Which of 16 crystals of four elements has a maximum zone-centre phonon frequency without LO shift of 264.40 cm⁻¹, within 30.00 cm⁻¹? The maximum zone-centre phonon frequency without LO shift is calculated with MACE-MPA-0 in MACE for one candidate at a time.

For each candidate the mean nearest-neighbour distance is already known from earlier work of this kind and appears in the table that follows.

\begin{tabular}{lrr}
\hline
candidate & structure & mean nearest-neighbour distance (Å) \\
\hline
Sr3Ti2SnO9 & Cmmm & 2.12 \\
HfTiCrN3 & I4mm & 2.05 \\
TiAlCoPt & Pmmm & 2.61 \\
ScAl2InN4 & P3m1 & 1.98 \\
KTiCuN2 & P-4m2 & 2.19 \\
Ge4Te2SeS & P2/m & 2.83 \\
BaWP2O8 & C2/m & 1.69 \\
Ta2Ni3Ru2Si8 & R3m & 2.41 \\
CaZn5CdFe5 & P3m1 & 2.57 \\
InAgAuPd3 & P3m1 & 2.79 \\
Ti2GaCuSe6 & R3 & 2.50 \\
ZrTiMo2N4 & P3m1 & 2.17 \\
K2SrSnCl6 & P4/mmm & 3.03 \\
MnFeCo9Pt & P3m1 & 2.51 \\
V4AlGaB4 & Cmmm & 2.05 \\
PtPbTeS & R3m & 2.74 \\
\hline
\end{tabular}

The choice of candidates rests on earlier results for crystals of four elements: in these, a larger mean nearest-neighbour distance usually comes with a lower maximum zone-centre phonon frequency without LO shift.

The calculation for the first candidate, V4AlGaB4, yields 872.00 cm⁻¹. The value exceeds the target, so the search moves to a larger mean nearest-neighbour distance, taking Ge4Te2SeS (2.83 Å). Its result is 176.23 cm⁻¹. A straight line through the last two results suggests a mean nearest-neighbour distance near 2.73 Å. PtPbTeS, at 2.74 Å, is the nearest remaining candidate and yields 193.42 cm⁻¹. By a linear estimate, a mean nearest-neighbour distance of about 2.37 Å should meet the target. Among the remaining crystals, Ta2Ni3Ru2Si8 lies nearest with 2.41 Å. Its result is 343.21 cm⁻¹. The last two results, joined by a straight line, point to a mean nearest-neighbour distance of about 2.58 Å. The next candidate is CaZn5CdFe5, whose mean nearest-neighbour distance of 2.57 Å comes closest, and it gives 282.52 cm⁻¹. The result agrees with 264.40 cm⁻¹ within the tolerance, which identifies this crystal as the one sought.